## A target effective hole mass among crystals of three elements

Among 16 crystals of three elements, we look for one with an effective hole mass of 1.7 mₑ, to within 0.1 mₑ. Calculations use GLLB-SC in GPAW 26.7.0, one candidate per run. These calculations start from structures that had already been relaxed with PBE. For each candidate, the minimum direct gap from earlier calculations is listed here.

```
candidate         structure  minimum direct gap (eV)
Al2GaSb3               P3m1                    0.801
Pb3TeSe2               Immm                    1.058
SiGeC14                Imm2                    2.347
HfSnO4                 Cmmm                    4.561
Sc3InN4                C2/m                    2.862
Mg5ZnSe6                 R3                    4.229
Ge5SnN8               F-43m                    2.433
AlIn2P3               I-4m2                    2.205
CsSnBr3    cubic perovskite                    1.424
Ge2N2O                 Imm2                    4.500
Hf3PtS8                R-3m                    1.359
Si3GeC2              C222_1                    0.884
Ga5InN6                  Cm                    2.084
Cd4SeS3                P3m1                    1.742
AlGa7N8                  Cm                    3.294
ZrSi7C8                P3m1                    1.481
```

Earlier results for crystals of three elements show that those with a larger minimum direct gap mostly have a larger effective hole mass. We use this to guide the choice.

The first candidate is ZrSi7C8, with an effective hole mass of 0.4 mₑ. Because the result is too low, Ge2N2O is calculated next. Its minimum direct gap of 4.500 eV is larger, and it yields 1.7 mₑ. The result is close enough to 1.7 mₑ, so we have found the crystal we were after.